Pressure required for a given density of Ba2Au3Sb3O8 (R32)

This section determines the pressure for which the density of Ba2Au3Sb3O8 (R32) is 9.08 g/cm³ within 0.03 g/cm³. All runs use PBE in VASP 6.6.1. Runs are available at 0, 2.5, 5 and 7.5 GPa and at no intermediate or further settings.

At 0 GPa, the first calculation gives 8.47 g/cm³. The result so far is too low. Since pressure raises the density, the next run used 2.5 GPa, which gave 8.70 g/cm³. A linear estimate based on the last two runs gives 6.6 GPa. This is rounded to the nearest available setting, 7.5 GPa, which gives 9.07 g/cm³. This meets the target within the tolerance. The search stops here, with three runs made in total.